### Reaching a set lattice parameter c in Mn2CoNi (Pmmm) by adjusting the pressure

For Mn2CoNi (Pmmm), the pressure is varied until the lattice parameter c reaches 4.90 Å within 0.01 Å. Each run is a PBE calculation in Quantum ESPRESSO. At present, the runs are limited to 0, 4, 8 and 12 GPa.

A first calculation at 8 GPa yields 4.94 Å. The value so far is too high. Since pressure usually shortens the lattice parameters, the next run uses 12 GPa, which gives 4.90 Å. That is within the tolerance. The setting sought is 12 GPa, with 4.90 Å, found after two runs.